### Locating the biaxial strain in the (0001) plane at which InAlN2 (P3m1) reaches a target maximum zone-centre phonon frequency without LO shift

For InAlN2 (P3m1), we vary the biaxial strain in the (0001) plane until the maximum zone-centre phonon frequency without LO shift matches 677.1 cm⁻¹ within 2.0 cm⁻¹. All runs use PBE in Quantum ESPRESSO 7.5. The available settings are limited to -2, -1, 0, +1 and +2 %.

The search begins at 0 %, which gives 692.5 cm⁻¹. The result lies above the target, so we probe +1 % to see which way the value moves. This run gives 684.0 cm⁻¹.

A straight line through the last two runs reaches the target at about +1.8 %. The nearest available setting is +2 %, which gives 676.1 cm⁻¹. This lies within the tolerance of the target, and the search ends here.

The next table records the complete sequence of runs described in this section, in the order in which we made them.

| strain (%) | max. phonon at Γ, no LO shift (cm⁻¹) |
|---|---|
| 0 | 692.5 |
| 1 | 684.0 |
| 2 | 676.1 |